### Selection of crystals of space group P6_3/mmc by minimum direct gap

The aim was to find which of 10 crystals of space group P6_3/mmc had a minimum direct gap of 0.835 eV, within 0.040 eV. The minimum direct gap was calculated for one candidate at a time with PBEsol in Elk 10.4.9. The crystal structures had been relaxed with r2SCAN before these calculations.

The mean atomic mass was available for all candidates before the search and is shown in the following table.

| candidate | mean atomic mass (u) |
|---|---|
| YN | 51.46 |
| NaBeAs | 35.64 |
| NaBeBi | 80.33 |
| ScN | 29.48 |
| LiO | 11.47 |
| NaBeP | 20.99 |
| LiNbO2 | 32.96 |
| Na3Sb | 47.68 |
| Si | 28.09 |
| NaBeSb | 51.25 |

In earlier results for crystals of space group P6_3/mmc, those with a higher mean atomic mass mostly had a smaller minimum direct gap, and this trend guided the search.

First, NaBeSb was calculated, giving 1.540 eV. Since the value was too high, NaBeBi was calculated next, as its mean atomic mass of 80.33 u was higher. The result was 0.696 eV. The result was below the target, and the next candidate was chosen with a lower mean atomic mass. This was YN (51.46 u), which gave 0.902 eV. No crystal was found. Over three runs, the computed values, together with the search rule, narrowed the expected mean atomic mass to the range from 51.46 u to 80.33 u. No untried candidate lay in this range. The closest computed value was 0.902 eV, for YN.